### Searching among crystals that contain lanthanum for a given shear modulus

Here we search 15 crystals that contain lanthanum for a shear modulus of 46 GPa, allowing 3 GPa either way. Every calculation is a MACE-MPA-0 run in MACE, made for one candidate before moving on. We begin with the mean nearest-neighbour distance of each candidate, known from previous calculations and set out below.

```
candidate   structure  mean nearest-neighbour distance (Å)
SrLaSi4          P2/c                                 2.62
K2La2BiSb        Imm2                                 3.36
KLaZrO4        P4/nmm                                 2.19
LaAl2FeO6      P4/mmm                                 2.02
LaNbSi2O8       I-4m2                                 1.76
KLaTa2O6       P4/mmm                                 2.18
La2TaNbO8          C2                                 2.00
LaTiAlPbO6   P4_2/mmc                                 2.10
La3Ge2N3O4       Immm                                 2.15
La8Se3S5O4         P1                                 2.62
LaLu2YO6       Pmn2_1                                 2.22
La3InN          Pm-3m                                 2.77
La2ZrHfO7        Imma                                 2.17
LaGd3S6          P3m1                                 2.79
LaSnPb2        P4/mmm                                 3.46
```

For crystals that contain lanthanum, earlier results indicate that the shear modulus is mostly lower where the mean nearest-neighbour distance is larger. We let this steer the search. The search opens with LaNbSi2O8, which gives 55 GPa. Too high, so a larger mean nearest-neighbour distance is wanted. We take LaAl2FeO6 (2.02 Å), which yields 38 GPa. From a linear estimate, a mean nearest-neighbour distance of about 1.90 Å should hit the target. Of the remaining crystals, La2TaNbO8 is closest at 2.00 Å, and its result is 44 GPa. That matches the target of 46 GPa, so this crystal is the one sought.